## Tuning the density of Al3SbAs2 (P3m1) by changing the biaxial strain in the (0001) plane

The task: find the biaxial strain in the (0001) plane at which Al3SbAs2 (P3m1) has a density of 3.91 g/cm³, give or take 0.01 g/cm³. Calculations with SevenNet-0+D3(BJ), run in SevenNet, will answer it. Before you choose, check which settings are available. The calculations exist only for -1, -0.5, 0, +0.5 and +1 %.

Starting at 0 %, the result is 3.94 g/cm³.

So far the value is too high. Since stretching a crystal usually lowers its density, the next setting should lie on the side this points to, so we try +0.5 %. It gives 3.92 g/cm³.

That is within the tolerance of the target, so the search is finished.